# Reaching a target pressure in MgAu (CsCl type) by varying the volume per atom

Goal: a pressure of -4.6 GPa for MgAu (CsCl type), within 0.4 GPa, by choosing the volume per atom. Method: LDA, run in VASP. Only the settings 16.358, 16.961, 17.48 and 17.999 Å³ are open to us.

The starting point is 16.961 Å³. There the value is -2.1 GPa. So far the value is too high. We know that a smaller volume means a higher pressure. The search therefore moves to 17.999 Å³. The result is -6.8 GPa. Draw a straight line through the last two results. It meets the target near 17.51 Å³. We run the nearest setting, 17.48 Å³, and get -4.6 GPa. This falls within the tolerance. No further runs are needed.